Which thickness of a film with (100) faces gives La2CuO4 (I4/mmm) the mean nearest-neighbour distance we want

At what thickness of a film with (100) faces does the mean nearest-neighbour distance of La2CuO4 (I4/mmm) come to 2.1615 Å (within 0.0020 Å)? To find out, we ran PET-OMat-S calculations in UPET. Runs can only be done at the following settings: 4, 5.9, 7.9 and 9.9 Å.

Starting at 5.9 Å, we get 2.1523 Å. That is too low, and from one run we cannot tell which way to go, so the second run is at 4 Å. It gives 2.1166 Å. Moving the other way, the run at 7.9 Å gives 2.1537 Å. Right direction, but still short of the target. We continue to 9.9 Å and get 2.1601 Å. This is close enough to the target of 2.1615 Å, which ends the search after four runs.